The aim is a mean nearest-neighbour distance of 1.95 Å for LaLuAl2O6 (P-3m1), within 0.01 Å, and the pressure needed for it is determined by calculation (PBEsol, GPAW 26.7.0). The runs are limited to 0, 5, 10, 15 and 20 GPa, and no other settings can be calculated.

A first run was made at 10 GPa, giving 1.92 Å.

The result so far is too low. Given that pressure usually brings the atoms closer together, the appropriate next setting is 0 GPa, and the value obtained with it is 1.95 Å. This agrees with the target of 1.95 Å within the tolerance. The search is therefore completed, after two runs.